Setting the density of CaMoS2Cl (I-4m2) by adjustment of strain along [100] under uniaxial stress

The objective is a density of 3.44 g/cm³ for CaMoS2Cl (I-4m2), to within 0.01 g/cm³, by adjusting the strain along [100] under uniaxial stress. Each run is an LDA calculation in VASP 6.6.1. Calculations are available only at the following settings: -3, -1.5, 0, +1.5 and +3 %.

The search begins at +1.5 %, which gives 3.42 g/cm³. At this stage the result is too low. It is known that stretching a crystal usually lowers its density. The search therefore moves to -1.5 %, where the value is 3.46 g/cm³. A straight line through the last two runs reaches the target at about 0.0 %. The nearest available setting is 0 %, which gives 3.44 g/cm³. This satisfies the tolerance, and the search is concluded.